Strain along [111] under uniaxial stress as a control on the transverse strain of AlFeCo2 (Heusler)

This search targets a transverse strain of −0.155 %, within 0.030 %, for AlFeCo2 (Heusler). The variable is the strain along [111] under uniaxial stress, and optB88-vdW calculations in VASP supply each value. Only the settings -1.5, -0.75, +0.75 and +1.5 % enter the calculations, so the answer must come from among them.

At +1.5 %, the first calculation yields −0.319 %.

The value so far is too low. Since a crystal that is stretched in one direction usually shrinks across it, the search moves to +0.75 %, which gives −0.158 %. This is within the tolerance of the target value, so the search ends.